### The volume per atom of Si3Ge4Sn (P3m1) and the biaxial strain in the (0001) plane that delivers it

We set out to find which biaxial strain in the (0001) plane gives Si3Ge4Sn (P3m1) a volume per atom of 24.68 Å³, within 0.07 Å³, by calculating with GFN1-xTB in tblite. The choice is limited, as the calculations can be carried out only at 0, +1.2, +2.4 and +3.6 %.

At 0 %, the starting point, the result is 24.26 Å³. So far the value is too low. Since stretching a crystal usually gives it more volume, the next setting to try is +2.4 %, which gives 25.13 Å³. A linear estimate from the last two runs points to roughly +1.2 %, so the next run is at +1.2 %, the nearest available, giving 24.69 Å³. The search is over: the run at +1.2 % gives 24.69 Å³, which meets the target of 24.68 Å³. It took three runs.